To find the strain along [001] under uniaxial stress at which Al4GaAs5 (Cm) has a band gap of 2.59 eV (within 0.01 eV), I did a series of PBE0@PBE runs with GPAW. I should mention that the crystal structures were relaxed beforehand with r2SCAN, not with the method used here. The calculations can only be run at -3, -2, -1 and 0 %.

A first calculation at 0 % came out at 2.67 eV. The first run used a setting at one end of the range, and its result was too high. That leaves only the settings on one side, so I tried -1 % next, which gave 2.59 eV. That falls within the tolerance, so no further runs were needed.